Solution: choosing the biaxial strain in the (100) plane that gives SiGeN2O (Cm) its wanted band gap

Using r2SCAN in VASP 6.6.1, runs at several settings of biaxial strain in the (100) plane are made until the band gap of SiGeN2O (Cm) lies within 0.01 eV of 4.49 eV. The setting must be one of -2.25, -1.5, -0.75 and 0 %, as no other runs are possible.

To begin, 0 % is tried, giving 4.28 eV. Result of the first run: too low, at an extreme setting. That leaves the settings on one side only. Next: -0.75 %, which gives 4.36 eV.

From the last two runs, a linear estimate gives about -1.97 %. Of the settings available, -2.25 % is nearest: 4.49 eV. Here the result meets the target of 4.49 eV within the tolerance, and the search is finished.